# Matching a required bulk modulus within crystals of space group P3m1

Of 12 crystals of space group P3m1, which reaches a bulk modulus of 39 GPa, within 1 GPa? Calculations with rev-vdW-DF2 in CP2K 2026.2 answer this, one candidate at a time. For each candidate, the mean nearest-neighbour distance from earlier calculations is:

```
candidate  mean nearest-neighbour distance (Å)
Ti2Se3S                                  2.534
SiSeS                                    2.395
ZrHfSe2S2                                2.595
CdHgS2                                   2.569
PtSnS4                                   2.514
NbMoSe3S                                 2.537
Ag2PbPI                                  2.714
HfSnS4                                   2.578
Ag2PbSbI                                 2.922
HfTeSe                                   2.756
InBSbN                                   1.912
Ag2PbBiI                                 2.989
```

Among crystals of space group P3m1, those with a larger mean nearest-neighbour distance have mostly had a lower bulk modulus in earlier results, and the search uses this. The first candidate is Ti2Se3S, with a bulk modulus of 41 GPa. This is too high, so the next candidate has a larger mean nearest-neighbour distance: CdHgS2, with 2.569 Å. It gives 54 GPa. CdHgS2 gives a result further from the target, contrary to the rule of thumb. So more than mean nearest-neighbour distance matters. As the last result is too high, we pick Ag2PbSbI, whose mean nearest-neighbour distance of 2.922 Å is larger, and find 32 GPa. Following a linear estimate, the target should lie at a mean nearest-neighbour distance of about 2.810 Å. No remaining crystal is closer to this than HfTeSe, at 2.756 Å. Its result is 33 GPa. The result lies below the target, so ZrHfSe2S2 is tried next, as its mean nearest-neighbour distance is smaller (2.595 Å). It gives 39 GPa. This is within the tolerance, and the search stops at this crystal after five runs.